**Targeting a prescribed volume per atom of Cd2TeSe (P3m1) via the pressure**

We determine the pressure at which the volume per atom of Cd2TeSe (P3m1) reaches 28.17 Å³ within 0.20 Å³, using LDA calculations in VASP 6.6.1. Calculations are available only at the following settings: 0, 2, 4 and 8 GPa.

The search starts at 0 GPa, giving 30.17 Å³.

It is known that pressure lowers the volume per atom. As the value so far is too high, the search moves to 2 GPa, which gives 29.10 Å³.

A straight line through the last two runs reaches the target at about 3.7 GPa. The nearest available setting, 4 GPa, gives 28.21 Å³.

This agrees with the target within the tolerance. The search ends after three runs.